We search 13 films with (11-20) faces that contain antimony for a work function of 4.598 eV within 0.020 eV, calculating each candidate separately with LDA in VASP. From earlier calculations, the mean nearest-neighbour distance of every candidate is known:

```json
[
  {"candidate": "GaAlSb2(11-20)", "crystal structure": "R3m", "film": "6.5 Å", "mean nearest-neighbour distance (Å)": 2.63},
  {"candidate": "NiSnSb2(11-20)", "crystal structure": "R3m", "film": "8.3 Å", "mean nearest-neighbour distance (Å)": 2.54},
  {"candidate": "AlGaSbAs(11-20)", "crystal structure": "R3m", "film": "6.2 Å", "mean nearest-neighbour distance (Å)": 2.48},
  {"candidate": "Ga2SbP(11-20)", "crystal structure": "R3m", "film": "6.1 Å", "mean nearest-neighbour distance (Å)": 2.40},
  {"candidate": "Sn2Sb3As5(11-20)", "crystal structure": "–", "film": "10 Å, Sn at the surface", "mean nearest-neighbour distance (Å)": 2.72},
  {"candidate": "PdSb(11-20)", "crystal structure": "NiAs type", "film": "8.1 Å", "mean nearest-neighbour distance (Å)": 2.64},
  {"candidate": "AlInSbN(11-20)", "crystal structure": "R3m", "film": "5.8 Å", "mean nearest-neighbour distance (Å)": 2.09},
  {"candidate": "ScNbCo2Sb2(11-20)", "crystal structure": "R3m", "film": "6.3 Å", "mean nearest-neighbour distance (Å)": 2.46},
  {"candidate": "MnSiSb2(11-20)", "crystal structure": "P3m1", "film": "4.0 Å", "mean nearest-neighbour distance (Å)": 2.63},
  {"candidate": "SnPbSb2(11-20)", "crystal structure": "P-6m2", "film": "5.1 Å", "mean nearest-neighbour distance (Å)": 2.92},
  {"candidate": "SbAs(11-20)", "crystal structure": "R3m", "film": "4.0 Å", "mean nearest-neighbour distance (Å)": 2.68},
  {"candidate": "B3SbAsP(11-20)", "crystal structure": "P3m1", "film": "5.1 Å", "mean nearest-neighbour distance (Å)": 1.99},
  {"candidate": "GaInSb2(11-20)", "crystal structure": "R3m", "film": "6.6 Å", "mean nearest-neighbour distance (Å)": 2.67}
]
```

For films with (11-20) faces that contain antimony, earlier results link a larger mean nearest-neighbour distance to a smaller work function in most cases, and the choice of the next candidate follows this trend.

First, we calculate NiSnSb2(11-20) and obtain 4.673 eV.

Since the value is too high, we move to a larger mean nearest-neighbour distance and calculate MnSiSb2(11-20) (2.63 Å), which yields 4.984 eV.

Against the rule of thumb, MnSiSb2(11-20) lands further from the target. The mean nearest-neighbour distance alone does not decide the outcome. To bring the value down, the next candidate is SnPbSb2(11-20), with a larger mean nearest-neighbour distance of 2.92 Å. It gives 4.597 eV.

This crystal reaches the target of 4.598 eV within the tolerance, and the search stops.